Using CP2K 2026.2 with PBE, I searched for the biaxial strain in the (001) plane at which the density of Ta2VC3 (I4/mmm) comes to 11.62 g/cm³, within 0.02 g/cm³. For this check, the available settings are -0.75, 0, +0.75 and +1.5 %, so the answer has to come from one of those.

At 0 % the result is 11.77 g/cm³.
Stretching a crystal usually lowers its density. Given that the value is too high, +1.5 % is the sensible next setting, and it gives 11.49 g/cm³.
Drawing a straight line through the last two results puts the target near +0.80 %. I ran the nearest setting, +0.75 %, and got 11.63 g/cm³.
This one is inside the tolerance, and the search ends with three runs.